At what share of O replaced by S does the lattice parameter a of SrO (rock salt) reach 5.11 Å, to within 0.04 Å? Calculations with PET-OMAD-S in UPET answer the question. Only certain settings are open to the calculations here, namely 0, 25, 50, 75 and 100 %.

We begin at 75 %, which yields 5.81 Å. That is too high, and a single run does not show which way to go, so a second is made at 50 %. It gives 5.63 Å. The last step went the right way but not far enough, so the next run is at 25 %, further on. It gives 5.40 Å. That moved in the right direction but fell short, so we go further, to 0 %, and get 5.12 Å. The result is within the tolerance, so the search finishes after four runs.